The aim is the strain along [0001] under uniaxial stress that brings the mean nearest-neighbour distance of Ti3GeO8 (P312) to 1.7752 Å, within 0.0006 Å. Calculations with r2SCAN in the unnamed code answer this. Computations were restricted to -4.5, -3, -1.5 and 0 %.

Starting at −4.5 %, the result is 1.7641 Å. As stretching a crystal usually moves its atoms apart and the result so far is too low, the search moves to −3 %, giving 1.7676 Å.

A linear estimate from the last two runs puts the target at about +0.3 %. The nearest setting available is 0 %, which gives 1.7754 Å. The result matches the target of 1.7752 Å within tolerance, and no further runs are needed.

The runs described above are summarized in the following table, in order of execution.

```
strain (%)	mean nearest-neighbour distance (Å)
-4.5	1.7641
-3	1.7676
0	1.7754
```